## A step-by-step search among crystals of space group P6_3mc that contain copper for a target net spin moment per atom

In this example we search among 9 crystals of space group P6_3mc that contain copper. The goal is a net spin moment per atom of 1.469 μB, within 0.050 μB. We run PBE+U calculations in VASP, one candidate after another. Earlier calculations give the volume per atom of each candidate. The table below lists these values.

| candidate | volume per atom (Å³) |
|---|---|
| Ni3Cu2SnO8 | 10.88 |
| Gd3Cu8Pb4 | 19.61 |
| NbCr3Cu2O8 | 11.10 |
| Gd3Ga4Cu8 | 16.66 |
| NbMn3Cu2O8 | 11.50 |
| Sr4Gd3Cu3 | 32.84 |
| Ni3Cu2SbO8 | 10.84 |
| ScMn3CuO8 | 10.99 |
| ScCr3CuO8 | 11.09 |

Here is a useful pattern from earlier results. Among crystals of space group P6_3mc that contain copper, the net spin moment per atom is mostly larger when the volume per atom is larger. This guides the search.

First we calculate Ni3Cu2SnO8. The result is 0.143 μB.

The target is higher than this. We move to a crystal with a larger volume per atom. That is Gd3Cu8Pb4, at 19.61 Å³. The result is 1.461 μB.

This crystal fits. The search is over.